So here's the problem: for MnFeNi2 (Pmmm), what biaxial strain in the (100) plane gives a density of states near the Fermi level of 0.75 states/eV per atom, to within 0.01 states/eV per atom? We'll work it out with PBE calculations in SIESTA 5.4.2. The set of possible runs is limited to -2, -1, 0, +1 and +2 %.

The first run, at +1 %, gives 0.77 states/eV per atom. That's too high, but one run doesn't tell us which way to go, so we try -1 % next. It gives 0.84 states/eV per atom. A linear estimate from the last two points puts the target near +1.6 %. So we go to +2 %, the closest available setting, and get 0.75 states/eV per atom. This is close enough to the target of 0.75 states/eV per atom, and we can stop.